We look for the biaxial strain in the (0001) plane that brings the effective electron mass of BaAlGeH (P3m1) to 0.468 mₑ, to within 0.006 mₑ, with r2SCAN calculations run in VASP. Runs can be done only at -2, -1, 0, +1 and +2 %.

We start at 0 % and obtain 0.456 mₑ. The value falls short of the target. To find the direction, a second run is made at +1 %. It gives 0.430 mₑ. The result moved in the wrong direction. Going to the other side, at −1 %, gives 0.487 mₑ. Result: no suitable setting. The target 0.468 mₑ falls between the results of the adjacent settings −1 % and 0 %, both outside the tolerance. Best is 0 %, with 0.456 mₑ, and a linear estimate gives about −0.4 %.